### Search among crystals that contain hafnium for a target formation energy

This search looks among 14 crystals that contain hafnium for a formation energy of -1.935 eV/atom, within 0.100 eV/atom, calculating one candidate at a time with r2SCAN+rVV10 in the unnamed plane-wave code. Below, the known mean atomic mass is given for each candidate.

| candidate | structure | mean atomic mass (u) |
|---|---|---|
| Hf3SnSe2S6 | C2/m | 83.71 |
| HfVSn2O8 | Immm | 49.57 |
| Hf3SnPb2O9 | P-3m1 | 80.84 |
| HfNiGe | half-Heusler | 103.27 |
| ZrHf3S8 | P-3m1 | 73.60 |
| SrHfAl2O6 | P4/mmm | 41.61 |
| HfPdTe4 | P2/m | 132.55 |
| HfTiO4 | C2/m | 48.39 |
| HfNbRu2N4 | P3m1 | 66.20 |
| Hf2SiSnO8 | Cmm2 | 52.65 |
| HfS2 | CdI2 type | 80.87 |
| HfSiC2 | Cm | 57.65 |
| Sr2ZrHfO6 | Fm-3m | 54.09 |
| HfFe3 | R-3m | 86.51 |

Among crystals that contain hafnium, a higher mean atomic mass has mostly gone with a higher formation energy in earlier results. The search uses this as a guide.

1. Hf3SnSe2S6 is the first candidate. Its formation energy is -1.444 eV/atom.
2. Since the result is too high, ZrHf3S8 is chosen for its lower mean atomic mass (73.60 u). It gives -1.882 eV/atom.

Here the result falls within the tolerance, identifying this crystal as the one looked for.